**Determination of the pressure at which SrAl2PbO6 (P4/mmm) attains a given lattice parameter a**

Calculations with PET-OMAD-S in UPET are used to determine the pressure at which the lattice parameter a of SrAl2PbO6 (P4/mmm) equals 3.734 Å, within 0.006 Å. The settings at which a calculation may be performed are restricted to 0, 4, 8, 12 and 16 GPa.

At 0 GPa, the calculation yields 3.783 Å. The next setting is fixed by the observation that pressure usually shortens the lattice parameters. As the present value is too high, the run is made at 4 GPa. It gives 3.750 Å. A further step in the same direction is needed. At 12 GPa, the calculation gives 3.697 Å. Drawing a straight line through the two most recent results places the target at about 6.4 GPa. The calculation is carried out at 8 GPa, the setting closest to this, giving 3.721 Å. Between 4 GPa and 8 GPa, which are neighbours among the available settings, the result passes through 3.734 Å. Neither value is within the tolerance, however. The setting 8 GPa comes closest, giving 3.721 Å. If a straight line is drawn between the two results, the target is met at about 6.2 GPa.